At which biaxial strain in the (0001) plane does the strain normal to the plane of Au5Sb (R32) reach 2.46 %, within 0.20 %? I answer this with PET-OMat-S calculations in UPET. I can run calculations only at the following settings: -1.6, -0.8, +0.8 and +1.6 %.

Run one, at -0.8 %: 1.26 %.

The value so far is too low. Since a crystal that is stretched in a plane usually gets thinner across it, I moved to -1.6 %, which gives 2.35 %.

The value is close enough to 2.46 %, so I end the search after two runs.